Using VASP 6.6.1 with r2SCAN, we change the strain along [110] under uniaxial stress for W7Mo (P-4m2) until its density lies within 0.02 g/cm³ of 17.66 g/cm³. You can run the calculation at -3, -1.5, 0, +1.5 and +3 %, but at no other setting.

The run at 0 % comes first and returns 17.76 g/cm³. So far the result is too high, and stretching a crystal usually lowers its density. The search therefore moves to +1.5 % and obtains 17.67 g/cm³. That meets the target 17.66 g/cm³ within the tolerance. Search complete after two runs.